At which shear strain between [1-100] and [11-20] does the minimum direct gap of ZnS (P6_3mc) come to 1.98 eV within 0.01 eV? This was determined from a series of vdW-DF3-opt1 calculations performed with Quantum ESPRESSO 7.5. Runs are available at 0, +2.25, +4.5 and +6.75 % and at no other settings.

Starting at 0 %, we obtain 2.04 eV.

Since the first run was made at an extreme setting and the value obtained was too high, the remaining settings all lie on one side. Of these, +2.25 % is the next, and it gives 1.98 eV.

This lies within the tolerance, and the search ends here.